## Finding the pressure that gives ScBi (rock salt) a chosen density

The question here is at which pressure the density of ScBi (rock salt) reaches 7.50 g/cm³, within 0.05 g/cm³. I answered it with r2SCAN calculations in the unnamed code. We were limited to runs at -2, -1, 0, 0.9, 2.1, 4.5, 9, 15, 22.5 and 30 GPa.

A first run is made at 0 GPa. It gives 7.77 g/cm³.

So far the result is too high. Since pressure raises the density, the next setting should be -2 GPa. The run with -2 GPa gives 7.51 g/cm³.

This is within the tolerance. The search is complete.